Finding the biaxial strain in the (100) plane that gives Zr3TiO8 (C222) the wanted density

At which biaxial strain in the (100) plane does the density of Zr3TiO8 (C222) reach 4.444 g/cm³, within 0.005 g/cm³? We answered this with calculations using MACE-MPA-0 in MACE. The available runs are restricted to -2.25, -1.5, -0.75 and 0 %, and intermediate settings were not computed.

The first run, at −2.25 %, gives 4.474 g/cm³.

So far the result is too high. Because stretching a crystal usually lowers its density, the search continued with −1.5 % and obtained 4.442 g/cm³. The result falls within the tolerance, so no further runs are needed. In total the search took two runs.